Selecting from films with (10-10) faces by surface energy

We search 11 films with (10-10) faces for one with a surface energy of 0.522 J/m² to within 0.080 J/m². Candidates are calculated one after another using PET-OMat-S in UPET 0.3.1. Earlier calculations provide the mean nearest-neighbour distance for every candidate. These values are collected below.

\begin{tabular}{lrrr}
\hline
candidate & crystal structure & film & mean nearest-neighbour distance (Å) \\
\hline
TaW2N3(10-10) & P-62m & 12.9 Å & 2.16 \\
AuSn(10-10) & NiAs type & 3.8 Å & 2.81 \\
YSc2N3(10-10) & P-3m1 & 11.4 Å & 2.15 \\
Al2Cu(10-10) & CdI2 type & 12.5 Å & 2.51 \\
Ni(10-10) & hcp & 6.4 Å & 2.41 \\
AuPt(10-10) & R-3m & 4.9 Å & 2.68 \\
CoNi(10-10) & R-3m & 4.9 Å & 2.40 \\
FeAuTe2(10-10) & P-3m1 & 10.7 Å & 2.70 \\
Zr3Ti3SiGe2(10-10) & P-62m & 6.1 Å & 2.65 \\
ZrAlNi(10-10) & P-62m & 17.7 Å & 2.56 \\
TiFeS2(10-10) & P-3m1 & 11.6 Å & 2.35 \\
\hline
\end{tabular}

Earlier results for films with (10-10) faces show a tendency for the surface energy to be lower when the mean nearest-neighbour distance is larger. This is used to guide the selection.

A first calculation for ZrAlNi(10-10) yields 1.964 J/m². Because this is too high, the search moves to AuSn(10-10), a crystal with a larger mean nearest-neighbour distance of 2.81 Å. Its result is 0.461 J/m². This crystal matches the target of 0.522 J/m² within the tolerance and is the one that was looked for.